The task is to find the biaxial strain in the (111) plane at which the volume per atom of BN (zinc blende) reaches 6.048 Å³, to within 0.020 Å³. Calculations with GFN1-xTB in tblite 0.8.0 are used to answer it. The settings that can be calculated are -1.5, 0, +1.5 and +3 %. Values in between cannot be run.

At 0 % the result is 5.890 Å³. With the current result too low, the search moves to +1.5 %, because stretching a crystal usually gives it more volume. The new value is 6.049 Å³. This is within tolerance of the target, so the search ends after two runs.